The target is a shear modulus of 59.14 GPa, with a tolerance of 4.00 GPa, and the candidates are 15 crystals of two elements. Their shear modulus is calculated individually with MACE-MPA-0 in MACE. From earlier calculations, the volume per atom of the candidates is as follows.

| candidate | structure | volume per atom (Å³) |
|---|---|---|
| Co4Rh | Immm | 11.79 |
| NbMo | Cmmm | 16.79 |
| YBi | rock salt | 32.00 |
| InN | NiAs type | 13.15 |
| CdTe | rock salt | 28.99 |
| Co3Rh | Pmm2 | 11.92 |
| AlW2 | P4_2/mnm | 15.29 |
| SmGd | NiAs type | 33.15 |
| GePb4 | R-3m | 38.13 |
| ThCu2 | P6/mmm | 19.71 |
| Fe3Pd5 | Pm | 14.46 |
| Si5Sn | Imm2 | 22.76 |
| SnO2 | I-42d | 22.94 |
| CdS | zinc blende | 26.30 |
| V7Ru | I4/mmm | 13.46 |

For crystals of two elements, previous calculations indicate that the shear modulus is mostly lower where the volume per atom is larger. The candidates are selected on this basis.

1. The search begins with Co4Rh. Its shear modulus is 105.85 GPa.
2. Since the value is too high, the search moves to a larger volume per atom and takes SnO2 (22.94 Å³), which yields 9.32 GPa.
3. A linear estimate from the last two results puts the target near a volume per atom of 17.19 Å³. The closest remaining candidate is NbMo, with 16.79 Å³, which yields 75.90 GPa.
4. A straight line through the last two results places the target at a volume per atom of about 18.34 Å³. Of the remaining candidates, ThCu2 comes nearest (19.71 Å³), and it gives 31.59 GPa.

The four runs made did not yield the wanted crystal. Its volume per atom is expected to lie between 16.79 Å³ and 19.71 Å³, an estimate based on the results so far and on the rule that directed the search. Every untried candidate lies outside this interval. The closest value obtained was 75.90 GPa, for NbMo.